The task was to find which of 11 crystals of three elements had a mean nearest-neighbour distance of 2.01 Å, within 0.04 Å. The mean nearest-neighbour distance was calculated with r2SCAN in VASP 6.6.1 for one candidate at a time. The table below gives the mean atomic mass of every candidate, which was known beforehand.

```
candidate                mean atomic mass (u)
KVF3 (cubic perovskite)                  29.4
YAl5N6 (P2/m)                            25.7
Ag3PTe4 (I-42m)                         108.1
NbInO4 (I-4m2)                           45.3
Hf3BN2 (Immm)                            95.7
In4Br3Cl (Cm)                            91.8
Ag2PdSn (P2_1/m)                        110.2
CaNi2Si2 (I4/mmm)                        42.7
BaSrPb6 (Fm-3m)                         183.5
SiGeO4 (I4_1md)                          27.5
Zn3SeS2 (I-4m2)                          56.5
```

For crystals of three elements, earlier results had shown that the mean atomic mass and the mean nearest-neighbour distance mostly rose together, with a higher mean atomic mass giving a larger mean nearest-neighbour distance. We relied on this when choosing. First, Ag2PdSn was calculated, giving a mean nearest-neighbour distance of 2.81 Å. That was too high, so a crystal with a lower mean atomic mass came next: SiGeO4, whose mean atomic mass was 27.5 u. It gave 1.79 Å. Drawing a straight line through the last two results gave a mean atomic mass of about 45.3 u for the target. We chose NbInO4, whose mean atomic mass of 45.3 u was nearest among those left, and obtained 2.01 Å. This was the crystal we had been looking for, and the search ended there.